Which of 11 crystals of space group P3m1 has a maximum zone-centre phonon frequency without LO shift of 510.9 cm⁻¹, within 20.0 cm⁻¹? I calculated the maximum zone-centre phonon frequency without LO shift with SevenNet-l3i5 in SevenNet, one candidate at a time.

Before choosing, it helps to look at the volume per atom of the candidates, which earlier calculations have already supplied. The table below gathers them.

```
candidate    volume per atom (Å³)
RuW3CN3                     10.61
MgBe3O4                      8.22
ZnSnTeSe                    32.24
CdHgS2                      26.70
HfNi3PtSi                   13.58
NbGeC2                      13.41
AlCo2Ag2Bi                  17.93
In3CuAg                     21.79
HfMoC                       14.32
Mg4Hg2TeSe5                 29.35
LiGaS2                      22.12
```

For crystals of space group P3m1, earlier results show a clear tendency: a larger volume per atom mostly comes with a lower maximum zone-centre phonon frequency without LO shift. I let this guide the choice.

1. I began with In3CuAg and got 138.5 cm⁻¹.
2. Falling short of the target, I turned to a crystal with a smaller volume per atom, RuW3CN3 at 10.61 Å³. It gives 723.7 cm⁻¹.
3. Drawing a straight line through the last two results, I expect the target near a volume per atom of 14.68 Å³. The closest candidate left is HfMoC, at 14.32 Å³, which gives 555.5 cm⁻¹.
4. Since the value is too high, I chose AlCo2Ag2Bi, with a volume per atom of 17.93 Å³, which is larger. The result is 343.0 cm⁻¹.

So the trail goes cold. The rule behind my search, read together with the values already in hand, points to a volume per atom somewhere from 14.32 Å³ to 17.93 Å³. None of the untried crystals has one there. Of everything I computed, HfMoC came nearest, with 555.5 cm⁻¹.